## Locating a crystal with a specified minimum direct gap among crystals that contain sodium

To find a crystal among 13 crystals that contain sodium with a minimum direct gap of 2.0 eV, within 0.1 eV, the candidates were calculated one by one with LAK, using VASP 6.6.1. Before these calculations, the structures had been relaxed using r2SCAN. Each candidate's mean atomic mass was available in advance and is shown in the table below.

```json
[
  {"candidate": "NaCoO2 (R-3m)", "mean atomic mass (u)": 28},
  {"candidate": "NaAuC2N2 (R-3)", "mean atomic mass (u)": 45},
  {"candidate": "Na5AgTe3 (P-62m)", "mean atomic mass (u)": 67},
  {"candidate": "NaRhO2 (R-3m)", "mean atomic mass (u)": 39},
  {"candidate": "NaBiO3 (R-3)", "mean atomic mass (u)": 56},
  {"candidate": "NaSb3H2O9 (P-1)", "mean atomic mass (u)": 36},
  {"candidate": "NaCaBO3 (C2/c)", "mean atomic mass (u)": 20},
  {"candidate": "NaNO2 (Imm2)", "mean atomic mass (u)": 17},
  {"candidate": "Na2CdSiO4 (C222_1)", "mean atomic mass (u)": 31},
  {"candidate": "NaAgO (I4/mmm)", "mean atomic mass (u)": 49},
  {"candidate": "NaNbO3 (P4/mbm)", "mean atomic mass (u)": 33},
  {"candidate": "NaHSO4 (P2_1/c)", "mean atomic mass (u)": 17},
  {"candidate": "NaLaZr2O6 (Pmma)", "mean atomic mass (u)": 44}
]
```

In selecting candidates, I relied on the trend found earlier for crystals that contain sodium: those with a higher mean atomic mass mostly showed a smaller minimum direct gap.

The search began with NaCaBO3, which gave 3.9 eV.

The value exceeded the target, and NaRhO2, whose mean atomic mass of 39 u was higher, was calculated next. It gave 2.1 eV.

This crystal therefore matched the target of 2.0 eV, and the search was complete after two runs.